The aim was to identify, among 9 crystals that contain rubidium, a crystal whose band gap is 5.0 eV to within 0.2 eV, with each candidate calculated in turn by rev-vdW-DF2 in CP2K. Earlier calculations provide the formation energy for every candidate, as summarized below.

```
candidate    structure  formation energy (eV/atom)
Rb2Pd3Te4         Fddd                     -0.6086
CsRbPdBr5Cl       Imm2                     -1.3186
Rb2AlTlCl6      P4/mmm                     -1.5954
Rb2Pd3Se4         Fddd                     -0.6650
Cs3RbF4          Im-3m                     -2.6768
Cs3RbI4          Im-3m                     -1.8605
Rb3LiI4          Pm-3m                     -1.6445
Rb2Sr2I3Cl3       Pmmm                     -2.1336
Cs3RbBr4         Im-3m                     -2.0892
```

Earlier results for crystals that contain rubidium show that those with a higher formation energy mostly have a smaller band gap. This guides the choice among the candidates. A first calculation for Rb3LiI4 gives 3.0 eV. Since the result falls short of the target, we moved to a lower formation energy and calculated Rb2Sr2I3Cl3 (-2.1336 eV/atom), obtaining 3.3 eV. With the result below the target, we turned to Cs3RbF4, whose formation energy of -2.6768 eV/atom is lower, and found 5.9 eV. The search therefore concludes without finding a suitable crystal. According to the guiding rule and the values obtained so far, the formation energy of the wanted crystal should lie between -2.6768 eV/atom and -2.1336 eV/atom, but every untried candidate lies outside this window. The nearest value, 5.9 eV, was found for Cs3RbF4.